## Adjusting the in-plane stress of K2ReBr6 (Fm-3m) by varying the biaxial strain in the (111) plane

To determine the biaxial strain in the (111) plane at which K2ReBr6 (Fm-3m) attains an in-plane stress of 0.190 GPa, within 0.040 GPa, a series of PBE calculations was carried out in Quantum ESPRESSO 7.5. Only the settings -2, -1, +1 and +2 % can be examined, as the runs are restricted to these values.

A first run at +2 % produces 0.342 GPa. Because more stretching needs more tensile stress, a result that is too high points to the side of the range where -1 % lies, and the run at that setting gave -0.233 GPa. A straight line through the last two results reaches the target at about +1.2 %. The nearest available setting is +1 %, which gives 0.190 GPa. That result falls within the tolerance, which brought the search to an end.

The complete series of runs, in the order in which it was carried out, is given in the following table.

\begin{tabular}{lr}
\hline
strain (\%) & in-plane stress (GPa) \\
\hline
2 & 0.342 \\
-1 & -0.233 \\
1 & 0.190 \\
\hline
\end{tabular}